Among 8 crystals with the Heusler structure that contain nickel, we seek one whose density is 7.404 g/cm³, within 0.100 g/cm³. Calculations with LAK in VASP check the candidates one at a time.

One property is known from the start: the mean atomic mass. The table lists it for every candidate.

| candidate | mean atomic mass (u) |
|---|---|
| TiInNi2 | 70.02 |
| VAlNi2 | 48.83 |
| TiZnNi2 | 57.66 |
| TiGaNi2 | 58.74 |
| TiNi2Sn | 70.99 |
| TaAlNi2 | 81.33 |
| TiAlNi2 | 48.06 |
| Ni2CuSn | 74.91 |

The choice follows a trend seen in earlier results for crystals with the Heusler structure that contain nickel. In these crystals, the density mostly rises with the mean atomic mass. A higher mean atomic mass usually means a higher density.

The first candidate is TiInNi2. Its density comes out at 7.912 g/cm³.

Too high. TiZnNi2 has a lower mean atomic mass, namely 57.66 u, so it comes next. It gives 7.413 g/cm³.

This crystal is the one that was sought, and the search stops.